Selection by change in volume per atom among point defects in crystals that contain sulfur

Target: a change in volume per atom of -4.5 % within 0.1 %, among 17 point defects in crystals that contain sulfur. Each candidate is calculated in turn with r2SCAN+D3(BJ) in the unnamed plane-wave code.

Values of distance to the site's neighbours for the candidates, taken from earlier calculations:

| candidate | crystal structure | defect | mean distance to neighbours (Å) |
|---|---|---|---|
| ZrHf2S6 | P-3m1 | As-doped, cell of 36 atoms | 2.695 |
| Zn5HgSeS5 | P3m1 | P-doped, cell of 48 atoms | 2.299 |
| AlCuSeS | Cm | Sb-doped, −2.25% biaxial strain in the (11-20) plane, cell of 36 atoms | 2.556 |
| Zr2TiSe4S2 | P3m1 | Ta-doped, cell of 36 atoms | 2.595 |
| W2Mo2TeS7 | P3m1 | As-doped, cell of 36 atoms | 2.534 |
| GaS | R-3m | Bi-doped, cell of 52 atoms | 2.627 |
| Al8Se5S3 | P3m1 | Zn-doped, cell of 48 atoms | 2.440 |
| Hf3Se5S | P3m1 | As-doped, cell of 36 atoms | 2.639 |
| Ga8Se5S3 | P3m1 | P-doped, cell of 48 atoms | 2.320 |
| TiS2 | CdI2 type | Br-doped, cell of 27 atoms | 2.670 |
| ZnS | P6_3mc | Au-doped, cell of 48 atoms | 2.441 |
| W2Se3S | P3m1 | Te-doped, cell of 24 atoms | 2.703 |
| PtSnSeS3 | P3m1 | As-doped, −0.8% biaxial strain in the (0001) plane, cell of 24 atoms | 2.693 |
| Ga4Te3S | Cm | Si-doped, cell of 32 atoms | 2.529 |
| TaMo3S8 | P-6m2 | 12.5% N | 2.035 |
| AlS | P6_3mc | Br-doped, cell of 48 atoms | 2.609 |
| Ta2WMoS8 | Cm | P-doped, cell of 24 atoms | 2.432 |

In earlier results for point defects in crystals that contain sulfur, the change in volume per atom is mostly larger where the distance to the site's neighbours is larger. Candidates are chosen accordingly. The search starts with Br-doped AlS, whose change in volume per atom comes out as 0.2 %. To bring the value down, P-doped Zn5HgSeS5 with a smaller distance to the site's neighbours (2.299 Å) is calculated next: 0.0 %. Too high. Next is TaMo3S8 with 12.5% N, whose distance to the site's neighbours is smaller at 2.035 Å, giving -4.5 %. This crystal meets the target -4.5 % within the tolerance and ends the search after three runs.